# Target density of NiSi (Pnma): scan over pressure

The density of NiSi (Pnma) was to be brought to 5.988 g/cm³, within 0.009 g/cm³, by choice of the pressure. The runs used SevenNet-l3i5 in SevenNet 0.13.0. Runs were possible only at the following settings: 0, 1.5, 3, 4.5 and 6 GPa.

The first run, at 0 GPa, gave 5.910 g/cm³.

The value so far was too low. Since pressure raises the density, the next run used 3 GPa, which gave 6.005 g/cm³.

The runs at 0 GPa and 3 GPa lay on either side of the target, so 1.5 GPa came next, with 5.959 g/cm³.

The search ended without a match. The settings 1.5 GPa and 3 GPa are neighbours, and their results bracketed 5.988 g/cm³, yet both fell outside the tolerance. The nearest was 3 GPa, at 6.005 g/cm³. Linear interpolation between them placed the target at about 2.4 GPa.